This section determines, by PET-OMat-S calculations in UPET 0.3.1, the strain along [100] under uniaxial stress that brings the volume per atom of FeSb2S4 (Pnma) to 20.328 Å³ within 0.010 Å³. Calculations are available only at the following settings: -2.4, -1.6, -0.8 and 0 %.

At 0 % the calculation yields 20.412 Å³.

Present result: too high. Relevant relation: stretching a crystal usually gives it more volume. Next setting: -1.6 %. Result at -1.6 %: 20.264 Å³.

A straight line through the last two runs reaches the target at about -0.91 %. The nearest available setting is -0.8 %, which gives 20.334 Å³.

With this result the target of 20.328 Å³ is reached within the tolerance, and the search stops.